Tuning the minimum direct gap of BP (zinc blende) by shear strain between [110] and [001]

BP (zinc blende), minimum direct gap. Want 3.2 eV, within 0.1 eV. Will scan shear strain between [110] and [001]. r2SCAN+D4 calculations in VASP 6.6.1. We can compute at 0, +1.5, +3 and +4.5 % and at no other settings.

Initial setting 0 %. Got 3.7 eV. Too high at the first run, which sat at the edge of the settings. So we can only go one way. The next run uses +1.5 %. Result: 3.5 eV. Closer, still short. Further to +4.5 %. Result: 3.0 eV. A line through the last two points hits the target near +3.3 %. Closest option is +3 %. Got 3.2 eV. This is within the tolerance of the target. The search ends.

Table of runs, in order:

```json
[
  {"strain (%)": 0, "minimum direct gap (eV)": 3.7},
  {"strain (%)": 1.5, "minimum direct gap (eV)": 3.5},
  {"strain (%)": 4.5, "minimum direct gap (eV)": 3.0},
  {"strain (%)": 3, "minimum direct gap (eV)": 3.2}
]
```